Here the biaxial strain in the (001) plane is varied until the basal-plane Drude plasma energy of Nb (bcc) comes to 9.477 eV, allowing 0.020 eV either way. Each run is a PBEsol calculation in the unnamed code. The set of settings is fixed at -1.5, -0.75, +0.75 and +1.5 %, and runs outside that set are not possible.

The first calculation is at -1.5 % and yields 9.580 eV.

At an end of the range, the first value was too high. There is nothing further out to try, so the search steps inward to -0.75 %, where the value is 9.478 eV. That counts as a match for the target, and the search is finished after two runs.